# The share of Ni replaced by Co that gives FeNi3 (Cu3Au type) a chosen volume per atom

The task is to find a share of Ni replaced by Co for FeNi3 (Cu3Au type). At that share of Ni replaced by Co, the volume per atom should be 11.15 Å³, within 0.01 Å³. Calculations with EAM in LAMMPS answer this. The settings at which a calculation may be performed are restricted to 0, 33.3, 66.7 and 100 %.

At 0 %, the first run yields 11.10 Å³. The first run used a setting at one end of the range. Its result was too low. Only settings on one side remain. The next run uses 66.7 %. It gives 11.20 Å³. Draw a straight line through the last two results. It meets the target near 33 %. The closest setting is 33.3 %, which gives 11.15 Å³. This result is within the tolerance. In total the search used three runs.